**On the dependence of the Fermi velocity of TaS2 (CdI2 type) on strain along [11-20] under uniaxial stress**

The question taken up next concerns TaS2 (CdI2 type): which strain along [11-20] under uniaxial stress gives it a Fermi velocity of 5.528 ×10⁵ m/s, to within 0.020 ×10⁵ m/s? It is settled by calculations with r2SCAN+D3(BJ) in GPAW 26.7.0. Calculations are available at -2, -1, 0, +1 and +2 % and at no other settings.

We begin at +1 %, where the calculation yields 5.206 ×10⁵ m/s.

The value falls short of the target, but one run alone does not reveal which way the setting should change. A second run at +2 % gives 5.188 ×10⁵ m/s.

That step moved the value away from the target. The search therefore turns to the other side, to 0 %, which gives 5.279 ×10⁵ m/s.

Since the value moved towards the target without getting there, -1 %, further in the same direction, is tried next and gives 5.392 ×10⁵ m/s.

The linear estimate from the last two runs is about -2.2 %, and the nearest available setting, -2 %, yields 5.531 ×10⁵ m/s.

Since this falls within the tolerance, the search is complete.